Among 9 films with (100) faces that contain fluorine, I searched for the one whose ionisation energy is 9.40 eV, with a tolerance of 0.10 eV. I calculated the ionisation energy for each candidate in turn using PBE in GPAW 26.7.0.

I started from earlier calculations of the band gap, which I collected for all candidates in this table:

| candidate | crystal structure | film | band gap (eV) |
|---|---|---|---|
| RbAlF4(100) | P4/mbm | 5.2 Å | 5.775 |
| SrZnPF(100) | P4/nmm | 6.1 Å | 0.762 |
| MgF2(100) | rutile | 7.0 Å | 6.387 |
| BaZnPF(100) | P4/nmm | 8.3 Å | 1.195 |
| BaCdSbF(100) | P4/nmm | 4.6 Å | 0.683 |
| Mg2Zn2ClF7(100) | – | 13 Å, Cl at the surface | 1.471 |
| HfNF(100) | Pmn2_1 | 8.3 Å | 1.926 |
| Mg2ClF3(100) | – | 9 Å, Cl at the surface | 3.371 |
| Cd2SnF6(100) | I4/mmm | 7.9 Å | 1.344 |

I chose the next candidate based on earlier results for films with (100) faces that contain fluorine, where a larger band gap usually comes with a higher ionisation energy.

For BaZnPF(100), the first candidate, I got an ionisation energy of 3.78 eV. To bring the result up, I went to MgF2(100), which has a larger band gap (6.387 eV). Its result was 9.46 eV. I took this crystal as the answer, having made two runs.